## Finding a crystal with a given minimum direct gap among crystals of space group R3m that contain oxygen

The target is a minimum direct gap of 1.05 eV, within 0.20 eV. The candidates are 10 crystals of space group R3m that contain oxygen. Each is calculated in turn with r2SCAN in VASP.

Earlier calculations give the mean nearest-neighbour distance of each candidate. The table lists these values.

```
candidate  mean nearest-neighbour distance (Å)
InAsO3                                   1.863
CaZn3O4                                  1.993
CsClO3                                   1.838
ZnO                                      1.976
KClO3                                    1.769
KGeAsO                                   2.098
LuScO3                                   2.090
ZrTiSn2O6                                2.004
LiCNO                                    1.435
RbClO3                                   1.805
```

Earlier results for crystals of space group R3m that contain oxygen show a pattern. Those with a larger mean nearest-neighbour distance mostly have a smaller minimum direct gap. This guides the choice.

First candidate: ZrTiSn2O6, with a minimum direct gap of 2.50 eV.

The result lies above the target. So we move to a larger mean nearest-neighbour distance. KGeAsO, with 2.098 Å, gives 1.08 eV.

The result meets 1.05 eV. So this crystal is the answer.